**Determination of the biaxial strain in the (0001) plane giving a set in-plane stress for BaLiAs (P-6m2)**

For BaLiAs (P-6m2), which biaxial strain in the (0001) plane gives an in-plane stress of 0.893 GPa within 0.200 GPa? Calculations with SevenNet-l3i5 in SevenNet decide. Restriction: the setting is limited to -2.4, -1.2, +1.2 and +2.4 %.

Run 1 (-1.2 %): -0.989 GPa.
Result so far: too low. Known relation: more stretching needs more tensile stress. Next setting accordingly: +1.2 %. Value: 0.885 GPa.
This is close enough to the target, and the search ends here after two runs.